### Tuning the mean nearest-neighbour distance of Si3N4 (P6_3/m) by share of Si replaced by Sn

The question was at which share of Si replaced by Sn the mean nearest-neighbour distance of Si3N4 (P6_3/m) reaches 1.8646 Å, within 0.0100 Å. We answered it with PBEsol calculations in VASP. Only the settings 0, 16.7, 66.7, 83.3 and 100 % were available for the runs.

We started at 16.7 %, which gave 1.7532 Å.
The value fell short of the target. To find the direction, we added a run at 83.3 % and obtained 1.9492 Å.
The last two runs, joined by a straight line, pointed to about 55 %. The next run was at 66.7 %, the nearest available setting, and gave 1.8611 Å.
This was within the tolerance, so the search ended after three runs.